Out of 15 films with (11-20) faces, one with an ionisation energy of 4.65 eV is sought, within 0.05 eV. Each candidate is calculated in turn with PBEsol in Quantum ESPRESSO.

The band gap of each candidate is known from earlier calculations:

| candidate | crystal structure | film | band gap (eV) |
|---|---|---|---|
| MgCd2O3(11-20) | P3m1 | 5.1 Å | 1.19 |
| AlIn3N4(11-20) | P3m1 | 6.9 Å | 0.76 |
| CdGeAsP(11-20) | R3m | 4.1 Å | 1.15 |
| ZnCd2Te3(11-20) | P3m1 | 9.0 Å | 1.55 |
| In2SbAs(11-20) | P3m1 | 4.4 Å | 1.50 |
| Al5Ga3B2N10(11-20) | – | 8 Å, B at the surface | 2.22 |
| ScGaIn2N4(11-20) | – | 7 Å, Ga at the surface | 1.38 |
| ZrZnO3(11-20) | R3c | 7.9 Å | 3.21 |
| ZnGaPS(11-20) | R3m | 7.6 Å | 1.93 |
| Pb2SeS(11-20) | P3m1 | 10.4 Å | 0.39 |
| BaCa2S3(11-20) | P-3m1 | 6.2 Å | 1.45 |
| GaCuO2(11-20) | P6_3/mmc | 4.5 Å | 0.65 |
| Zn2SeS(11-20) | R3m | 5.8 Å | 2.11 |
| ZnCdHgS3(11-20) | P3m1 | 6.0 Å | 1.54 |
| CdTe(11-20) | wurtzite | 13.8 Å | 1.35 |

In films with (11-20) faces, as earlier results show, the ionisation energy mostly rises with the band gap: a larger band gap goes with a higher ionisation energy. This guides the search.

For a start, ScGaIn2N4(11-20) is taken. Its ionisation energy is 5.75 eV.

Too high. The search moves to a smaller band gap and takes Pb2SeS(11-20) (0.39 eV). Its result is 4.49 eV.

By a linear estimate from the last two results, the target lies near a band gap of 0.52 eV. The closest candidate left is GaCuO2(11-20) (0.65 eV). It gives 4.77 eV.

Given the rule of the search and the results of three runs, the wanted band gap should be between 0.39 eV and 0.65 eV. No candidate that has not yet been tried has a value in that span, so the search ends without a match. The best result was 4.77 eV, for GaCuO2(11-20).